**Adjusting shear strain between [100] and [010] to reach a target Fermi velocity in AuPd2 (Immm)**

A series of r2SCAN calculations in the unnamed code was undertaken to establish the shear strain between [100] and [010] at which the Fermi velocity of AuPd2 (Immm) lies within 0.004 ×10⁵ m/s of 3.021 ×10⁵ m/s. Only the settings 0, +2.25, +4.5 and +6.75 % are open to calculation in the present work.

The initial run was made at 0 % and produced 3.009 ×10⁵ m/s. The starting setting was the most extreme one available. Its value fell short of the target. Settings on the far side do not exist, so the search moved the other way. With +4.5 %, the value is 3.049 ×10⁵ m/s.

A straight line through the last two runs reaches the target at about +1.4 %. The nearest available setting is +2.25 %, which gave 3.021 ×10⁵ m/s. The search is therefore complete, having required three runs in total.

The following table records each of these runs in the sequence in which it was performed.

\begin{tabular}{lr}
\hline
strain (\%) & mean Fermi velocity (×10⁵ m/s) \\
\hline
0 & 3.009 \\
4.5 & 3.049 \\
2.25 & 3.021 \\
\hline
\end{tabular}